Which of these 11 crystals of space group P-4m2 has a formation energy of −3.2346 eV/atom, give or take 0.1000 eV/atom? We work through them one by one with MACE-MPA-0+D3(BJ) runs in MACE 0.3.16.

Below is the mean nearest-neighbour distance per candidate, as found in earlier calculations.

| candidate | mean nearest-neighbour distance (Å) |
|---|---|
| MgZnS2 | 2.3755 |
| MgZnSe2 | 2.5022 |
| Hf4Ti2SiGeO16 | 1.8115 |
| Zr3GeO8 | 2.0226 |
| NaTiCuN2 | 2.1132 |
| GaIn3Bi2As2 | 2.6953 |
| InCuSe2 | 2.4628 |
| GaAlSb2 | 2.6537 |
| MgZnO2 | 1.9749 |
| Cd2TeSe | 2.7131 |
| InAuSe2 | 2.6066 |

Earlier results for crystals of space group P-4m2 show that those with a larger mean nearest-neighbour distance mostly have a higher formation energy, which helps pick the next candidate. The first run is MgZnSe2, giving −0.9571 eV/atom. The last result is above the target, so the search moves to a smaller mean nearest-neighbour distance. Hf4Ti2SiGeO16, with 1.8115 Å, gives −3.2644 eV/atom. This is the crystal we were looking for, found after two runs.